The target is a mean nearest-neighbour distance of 2.460 Å for Ga2CdSe4 (I-4), with a tolerance of 0.001 Å. The biaxial strain in the (110) plane is varied, and each setting is calculated with SevenNet-l3i5+D3(BJ) in SevenNet 0.13.0. Only the values -1, 0, +1 and +2 % can be sampled in the calculations.

The search begins at 0 %, which gives 2.466 Å. The value is too high at this point. We moved to -1 %, since stretching a crystal usually moves its atoms apart. The new value is 2.459 Å.

This value is close enough to the target. The search is complete after two runs. Interpolation between the runs gives about -0.86 % for a value of exactly 2.460 Å.